# The density of states near the Fermi level across crystals of the WC type that contain aluminium: finding a match to a target

Here the search runs over 10 crystals of the WC type that contain aluminium, seeking a density of states near the Fermi level of 0.594 states/eV per atom within 0.030 states/eV per atom. We compute one candidate at a time, with r2SCAN in VASP. The volume per atom of each candidate is known from earlier calculations and is listed below.

```json
[
  {"candidate": "AlNi", "volume per atom (Å³)": 12.2},
  {"candidate": "AlP", "volume per atom (Å³)": 16.6},
  {"candidate": "BeAl", "volume per atom (Å³)": 12.6},
  {"candidate": "AlW", "volume per atom (Å³)": 15.4},
  {"candidate": "AlCu", "volume per atom (Å³)": 13.2},
  {"candidate": "AlAg", "volume per atom (Å³)": 16.4},
  {"candidate": "NbAl", "volume per atom (Å³)": 17.2},
  {"candidate": "HfAl", "volume per atom (Å³)": 19.4},
  {"candidate": "TaAl", "volume per atom (Å³)": 17.0},
  {"candidate": "ZrAl", "volume per atom (Å³)": 20.0}
]
```

For crystals of the WC type that contain aluminium, previous results suggest that the density of states near the Fermi level is mostly higher where the volume per atom is larger. The choice is guided by this.

We calculate AlAg first and obtain 0.210 states/eV per atom. Since this falls short, we choose a candidate with a larger volume per atom, namely ZrAl (20.0 Å³). Its result is 1.095 states/eV per atom. A straight line through the last two results puts the target at a volume per atom of about 18.0 Å³. Of the candidates left, NbAl comes nearest (17.2 Å³), and it gives 0.582 states/eV per atom. That matches 0.594 states/eV per atom within the tolerance, so this crystal is the one sought, found after three runs.